This search looked for a crystal among 9 cadmium-doped crystals with a change in volume per atom of 1.519 %, within 0.100 %. The change in volume per atom was computed one candidate at a time, with PET-OMAD-S in UPET.

Earlier calculations had given the distance to the site's neighbours for each candidate, as shown in the following table.

```
candidate  crystal structure                      defect  mean distance to neighbours (Å)
AgAuPd2                 P2/m  Cd-doped, cell of 32 atoms                             2.83
Mg3Sc             Cu3Au type  Cd-doped, cell of 32 atoms                             3.14
ZrTiInN                P-6m2  Cd-doped, cell of 32 atoms                             3.06
NaPd3O4                Pm-3n  Cd-doped, cell of 32 atoms                             2.41
LiZnN           half-Heusler  Cd-doped, cell of 48 atoms                             2.27
Zn2SeS                 P-4m2  Cd-doped, cell of 32 atoms                             2.50
Al                       fcc  Cd-doped, cell of 27 atoms                             2.89
Li11Mg                 P-6m2  Cd-doped, cell of 48 atoms                             3.00
CsBi2            cubic Laves  Cd-doped, cell of 24 atoms                             3.33
```

Earlier results showed a trend for cadmium-doped crystals: those with a larger distance to the site's neighbours mostly had a smaller change in volume per atom. This guided which candidate was tried. For the first candidate, Cd-doped LiZnN, the change in volume per atom was 3.563 %. Since the result was above the target, I moved to a larger distance to the site's neighbours and took Cd-doped AgAuPd2 (2.83 Å). This gave 0.810 %. The value was too low. The next candidate therefore had a smaller distance to the site's neighbours: Cd-doped Zn2SeS, with 2.50 Å, which gave 1.585 %. This crystal was therefore the one sought, found after three runs.